For ScInSi2O7 (C2), I need the biaxial strain in the (010) plane that brings the density to 4.15 g/cm³, within 0.01 g/cm³. The runs use SevenNet-l3i5 in SevenNet. Only -2, -1, 0, +1 and +2 % can be computed, so I stay with those.

I begin with 0 % and get 4.08 g/cm³.

I need to correct a value that is too low. Given that stretching a crystal usually lowers its density, the setting to try is -2 %. It yields 4.16 g/cm³.

This is close enough to 4.15 g/cm³. The search ends after two runs.